Screening crystals with the half-Heusler structure that contain antimony for a target mean nearest-neighbour distance

Goal: a mean nearest-neighbour distance of 2.5405 Å, within 0.0090 Å, among 11 crystals with the half-Heusler structure that contain antimony. One candidate per run, calculated with MACE-MPA-0 in MACE.

Each candidate is listed with its known mean atomic mass:

| candidate | mean atomic mass (u) |
|---|---|
| NbFeSb | 90.17 |
| YNiSb | 89.79 |
| HoNiSb | 115.13 |
| VFeSb | 76.18 |
| NbRuSb | 105.25 |
| MnAuSb | 124.56 |
| MnCoSb | 78.54 |
| ErNiSb | 115.90 |
| TiCoSb | 76.19 |
| TaFeSb | 119.52 |
| MnNiSb | 78.46 |

Within crystals with the half-Heusler structure that contain antimony, candidates with a higher mean atomic mass have mostly shown a larger mean nearest-neighbour distance in earlier results, which directs the selection.

The first candidate is TaFeSb, with a mean nearest-neighbour distance of 2.5573 Å. To lower the result, ErNiSb is tried, with a lower mean atomic mass of 115.90 u. It gives 2.7402 Å. For ErNiSb, the result moved the wrong way despite its mean atomic mass, so the rule of thumb is not exact. The search goes on. To lower the result, MnCoSb is tried, with a lower mean atomic mass of 78.54 u. It gives 2.5397 Å. With this crystal the target 2.5405 Å is met, and the search ends after three runs.